At what biaxial strain in the (100) plane does BaCa2AsP (P4mm) reach a strain normal to the plane of -0.51 %, to within 0.09 %? I run PBE calculations in CP2K to answer that. Keep in mind that the setup allows -1.6, -0.8, +0.8 and +1.6 % and nothing else.

My first run is at -0.8 %. It gives 0.45 %.

The value so far is too high. Since a crystal that is stretched in a plane usually gets thinner across it, I move to +0.8 %, which gives -0.47 %. So +0.8 % does it, with -0.47 %, after two runs.